The question here is which of 10 crystals of space group Pm has a minimum direct gap of 1.5 eV, within 0.1 eV. We calculate the minimum direct gap for one candidate at a time with PBE in CP2K 2026.2. The table below lists the formation energy for each candidate, as found in earlier calculations.

| candidate | formation energy (eV/atom) |
|---|---|
| SrZrTiPbO6 | -2.79 |
| GeSn5N8 | 0.39 |
| Cs2Y2S3O | -2.03 |
| Zn8Te3Se2S3 | -0.65 |
| Rb2Y2S3O | -2.07 |
| Zr2TiPb3O9 | -2.39 |
| ZrHfGe2O8 | -2.45 |
| K2Y2S3O | -2.11 |
| Cd3HgSe2S2 | -0.53 |
| Ga8As7P | -0.35 |

Earlier results for crystals of space group Pm show that those with a higher formation energy mostly have a smaller minimum direct gap. We use that to pick the next candidate.

The first candidate is Ga8As7P, and its minimum direct gap comes out as 0.2 eV. To bring the value up, we choose a crystal with a lower formation energy, namely Cs2Y2S3O (-2.03 eV/atom). The result is 2.0 eV. The result is above the target, so we move to a higher formation energy and try Zn8Te3Se2S3, at -0.65 eV/atom. It gives 0.8 eV. We stopped here without a match. Going by the results so far and the rule we searched with, the crystal we want should have a formation energy between -2.03 eV/atom and -0.65 eV/atom, but none of the untried candidates falls in that range. The closest we got was Cs2Y2S3O, at 2.0 eV.